For 12 crystals of three elements I look for a band gap of 5.26 eV, allowing 0.20 eV. The band gap is calculated in the unnamed plane-wave code with DD-r2SCANH, one candidate after another. The structures used here had been relaxed beforehand with HSE06+D3, not with the method of the calculations themselves.

The table below gives the known mean atomic mass of all candidates.

\begin{tabular}{lr}
\hline
candidate & mean atomic mass (u) \\
\hline
HgH6C2 (P2\_1/c) & 26 \\
H3C4S (P2\_1/c) & 10 \\
CSO (R3m) & 20 \\
Zr3Se5S (R3) & 78 \\
H3C4O (P2\_1/c) & 8 \\
SeCO (R3m) & 36 \\
Zr3SeS5 (R3) & 57 \\
TeH3C4 (P2\_1/c) & 22 \\
Ga4Se3S (Pm) & 68 \\
ZnH6C2 (P2\_1/c) & 11 \\
H3SeC4 (P2\_1/c) & 16 \\
Ga4Se3S (Cm) & 68 \\
\hline
\end{tabular}

Earlier results for crystals of three elements show that those with a higher mean atomic mass mostly have a smaller band gap, and I use this to guide the choice.

Beginning with H3SeC4, I get 4.40 eV. Too low. I therefore pick H3C4O, whose mean atomic mass is lower at 8 u, and obtain 5.26 eV. With this result the crystal matches the target, and I stop.